We determine the pressure at which SiC (zinc blende) has a volume per atom of 9.33 Å³. The tolerance is 0.06 Å³. Calculations use LDA as implemented in the unnamed plane-wave code. Calculations are available only at -2, -1, 0, 0.9, 4.5, 15, 22.5 and 30 GPa.

We start at 0 GPa. This gives 10.14 Å³. The current result is too high. It is known that pressure lowers the volume per atom. This points to 4.5 GPa, which yields 9.95 Å³. A linear estimate from the last two runs points to about 19.18 GPa. We run the closest available setting, 22.5 GPa. This yields 9.33 Å³. It matches 9.33 Å³ within the tolerance. The search ends after three runs.